The question here is which of 14 crystals that contain boron has a formation energy of -0.822 eV/atom, within 0.040 eV/atom. The formation energy is calculated one candidate at a time with PET-MAD-S 1.6 in UPET. The table below gives the volume per atom of the candidates, as obtained in earlier calculations.

| candidate | volume per atom (Å³) |
|---|---|
| B5PN4 (R3m) | 6.8 |
| TaNbB2 (P-6m2) | 14.7 |
| Zr3NbB8 (P6/mmm) | 10.0 |
| In2BSb2P (C2/m) | 23.5 |
| Ga5BP6 (Cm) | 18.5 |
| Sc2BN3 (P4/mmm) | 10.4 |
| LiBC5 (Amm2) | 8.8 |
| Al2GaInBP5 (R3m) | 19.6 |
| Na2AlBC2 (P-6m2) | 12.4 |
| ThMoB4 (Cmmm) | 11.2 |
| Mg2B (rutile) | 17.9 |
| AlInB2N4 (Cm) | 10.0 |
| ScAl2BAs4 (P3m1) | 21.9 |
| Al3B3PN5 (Cm) | 10.5 |

For crystals that contain boron, previous results indicate that the formation energy is mostly higher where the volume per atom is larger. This trend is used to choose candidates.

We start with AlInB2N4, which gives -0.710 eV/atom. That is above the target, so we choose LiBC5, whose volume per atom of 8.8 Å³ is smaller. It gives -0.216 eV/atom. The step to LiBC5 increased the distance to the target. Clearly the volume per atom does not account for everything, so we continue. Since the value is too high, the next candidate is B5PN4, with a smaller volume per atom of 6.8 Å³. Its result is -0.844 eV/atom. This is the crystal that was looked for, so the search ends here.